### Screening of crystals that contain tantalum for a target product of resistivity and mean free path

Among 9 crystals that contain tantalum, one with a product of resistivity and mean free path of 26.44 ×10⁻¹⁶ Ω m², within 0.20 ×10⁻¹⁶ Ω m², was sought. The product of resistivity and mean free path was calculated for one candidate at a time with VASP at the PBEsol level. The table below gives the Fermi velocity of each candidate, as obtained in earlier calculations.

| candidate | structure | mean Fermi velocity (×10⁵ m/s) |
|---|---|---|
| ZrTaC2 | P4/mmm | 7.50 |
| TaPd2 | Immm | 5.24 |
| TaW2Mo | Pmmm | 7.64 |
| TaNi2 | I4/mmm | 4.17 |
| TaAlN2 | P3m1 | 3.17 |
| ZrTaSi2 | P4/mmm | 4.45 |
| HfTaCN | P4/mmm | 9.09 |
| TaAlCoPt | P4mm | 3.52 |
| TaVC | P3m1 | 2.58 |

Among crystals that contain tantalum, a higher Fermi velocity has mostly been found together with a smaller product of resistivity and mean free path in earlier results. The choice of the next candidate is guided by this.

The search was started with HfTaCN. Its product of resistivity and mean free path was found to be 7.33 ×10⁻¹⁶ Ω m². A result below the target was obtained, so TaVC was selected, having a lower Fermi velocity of 2.58 ×10⁵ m/s. The calculation gave 26.34 ×10⁻¹⁶ Ω m². This crystal is therefore the one that was sought, and the search is ended.